## Finding the biaxial strain in the (001) plane that gives TiNbRu2 (P4/mmm) a target density

We run MACE 0.3.16 with MACE-MPA-0 at several values of the biaxial strain in the (001) plane until the density of TiNbRu2 (P4/mmm) lies within 0.01 g/cm³ of 9.34 g/cm³. Runs are possible only at -1, 0, +1 and +2 %, and the search therefore stays within this set.

The first run, at +1 %, gives 9.26 g/cm³. So far the value is too low. We know that stretching a crystal usually lowers its density. The next run therefore uses 0 % and returns 9.31 g/cm³. From a linear estimate through the last two points, the target lies at about -0.6 %. At the nearest setting, -1 %, we find 9.34 g/cm³. With this result inside the tolerance around the target of 9.34 g/cm³, the search concludes after three runs.

We collect every run from the steps above in the following table, in the order of execution.

\begin{tabular}{lr}
\hline
strain (\%) & density (g/cm³) \\
\hline
1 & 9.26 \\
0 & 9.31 \\
-1 & 9.34 \\
\hline
\end{tabular}